### Search over share of Mn replaced by Cr for the lattice parameter c of Mn2Ga (I4/mmm)

Search over share of Mn replaced by Cr for Mn2Ga (I4/mmm). Target lattice parameter c: 8.476 Å ± 0.030 Å. Method PBEsol, program VASP 6.6.1. Runs are possible only at 0, 25, 50, 75 and 100 %.

The first calculation, at 50 %, returns 8.592 Å. The value is above target. To find the direction, a second run at 25 % gives 8.702 Å.

Drawing a line through the last two results gives about 76 %. At 75 % the result is 8.457 Å. 8.457 Å at 75 % is within tolerance. Search closed after three runs.

The table below lists every run from this entry in order of execution.

```
share replaced (%)  c (Å)
50                  8.592
25                  8.702
75                  8.457
```